The task is to find the share of Sb replaced by P at which K4Sb3 (Cmcm) has a volume per atom of 36.099 Å³, to within 1.000 Å³. The calculations use PET-MAD-S 1.6 in UPET. Only the following settings are available for runs: 0, 16.7, 66.7, 83.3 and 100 %.

The run at 0 % comes first and gives 40.035 Å³. The result at the extreme setting exceeds the target, which leaves settings on a single side. Of these, 16.7 % is the next to run, and it returns 38.239 Å³. The change was in the right direction but too small. Going further, to 66.7 %, we find 32.991 Å³. Between 16.7 % and 66.7 %, which are adjacent settings, the result crosses the target of 36.099 Å³. Neither of them is within the tolerance, however. Of the two, 16.7 % comes closest with 38.239 Å³. Drawing a straight line between the two results, we would expect the target at about 37 %.